I ask which of 15 crystals that contain caesium has a formation energy of -2.68 eV/atom, within 0.06 eV/atom, and calculate the formation energy for one candidate at a time with LDA in Quantum ESPRESSO.

From earlier calculations, the candidates have the volumes per atom shown here.

```
candidate	structure	volume per atom (Å³)
CsKMoF6	F-43m	16.84
CsLiPb2Cl6	P4/mmm	33.29
CsKCrF6	F-43m	16.02
Cs2In2Br3F3	R3m	25.90
CsLaO2	P4mm	20.46
CsYO2	P4mm	19.93
Cs5SeCl3	P-62m	53.60
CsGaCuAs2	P-4m2	26.00
CsK3Cl4	Im-3m	26.28
CsLiO	P6_3/mmc	16.11
Cs2LiSbI6	P4/mmm	39.88
CsRbIn2Br3F3	R3m	25.43
Cs2LiSbCl6	P4/mmm	27.52
CsKWF6	F-43m	16.84
Cs2CdSe2O6	R-3m	17.38
```

The choice is guided by a trend seen earlier for crystals that contain caesium. Where the volume per atom is larger, the formation energy is mostly higher as well. A first calculation, for Cs2CdSe2O6, gives a formation energy of -1.54 eV/atom. That is too high, so I turn to a crystal with a smaller volume per atom: CsKCrF6, whose volume per atom is 16.02 Å³. It gives -2.90 eV/atom. To bring the value up I take CsKWF6, whose volume per atom of 16.84 Å³ is larger. It yields -2.70 eV/atom. With this result the crystal matches the target, and I stop.